Screening crystals that contain bromine for a target maximum zone-centre phonon frequency without LO shift

Which of 12 crystals that contain bromine has a maximum zone-centre phonon frequency without LO shift of 288.03 cm⁻¹, within 20.00 cm⁻¹? The maximum zone-centre phonon frequency without LO shift is calculated for one candidate at a time with MACE-MPA-0 in MACE.

Known values of mean atomic mass for all candidates:

| candidate | structure | mean atomic mass (u) |
|---|---|---|
| Mg2BiBr | R-3m | 84.37 |
| RbSe3Br | R3m | 80.46 |
| Na2IBrO6 | Cm | 34.88 |
| MoSnBr2N2 | P-6m2 | 67.08 |
| CsPbBr3 | cubic perovskite | 115.96 |
| Li6BrClO2 | P4/mmm | 18.90 |
| CsIBr2 | R-3m | 104.90 |
| RbAgIBr | R3m | 100.04 |
| K2ReBr3Cl3 | R3m | 67.83 |
| Cs2Rb2Br2O | I4/mmm | 87.51 |
| Na2Ag2BrCl3 | Pmm2 | 56.00 |
| K3IBr2 | P-3m1 | 67.33 |

Guiding the choice is a trend seen in earlier results for crystals that contain bromine: a higher mean atomic mass mostly goes with a lower maximum zone-centre phonon frequency without LO shift. A first calculation, for MoSnBr2N2, yields a maximum zone-centre phonon frequency without LO shift of 569.77 cm⁻¹. Since the result is too high, the next candidate has a higher mean atomic mass. CsIBr2, with 104.90 u, gives 175.50 cm⁻¹. According to a straight line through the last two results, the target corresponds to a mean atomic mass near 94.11 u. RbAgIBr, whose mean atomic mass of 100.04 u is closest among those left, yields 98.56 cm⁻¹. The result for RbAgIBr moved away from the target, against the rule of thumb, so the mean atomic mass is not all that counts. The search continues. For RbSe3Br, chosen for its lower mean atomic mass of 80.46 u after a result that was too low, the calculation gives 291.36 cm⁻¹. RbSe3Br meets the target with 291.36 cm⁻¹, after four runs.